We look for the biaxial strain in the (010) plane that gives TaWMo2Se8 (Pmm2) a volume per atom of 19.78 Å³, within 0.05 Å³. Each run is a GFN1-xTB calculation in tblite. Runs were possible at a fixed set of settings only. These were 0, +1, +2 and +3 %.

The search begins at 0 %, with a result of 19.07 Å³. The current value is too low. Here the physics helps, since stretching a crystal usually gives it more volume. The next setting is therefore +2 %. It gives 19.75 Å³. This is close enough to the target of 19.78 Å³. The search stops after two runs.